At which thickness of a hydrogen-capped film with (11-20) faces does the ionisation energy of Si3Ge (P3m1) come to 5.24 eV, within 0.06 eV? Calculations with PBE0@PBE in GPAW are used to answer this. Structures used here come from an earlier relaxation with PBE. The available settings were limited to 3.9, 7.8, 11.7 and 15.6 Å.

With the setting at 7.8 Å, the first result is 5.54 eV.

The result lies above the target. To find out which way to move, the next run is made at 11.7 Å, which gives 5.23 eV. With 5.23 eV at 11.7 Å, the target is met after two runs.